At which strain along [001] under uniaxial stress does the volume per atom of YSc2InN4 (I-4m2) reach 12.58 Å³, within 0.01 Å³? I answered this with MACE-MPA-0 calculations in MACE. Runs are possible at -3, -2, -1 and 0 % and at no other settings.

Starting at −3 %, I get 12.52 Å³. The result so far is too low. Since stretching a crystal usually gives it more volume, I moved to −2 %, which gives 12.58 Å³. This meets the target of 12.58 Å³ within the tolerance, and I stopped after two runs.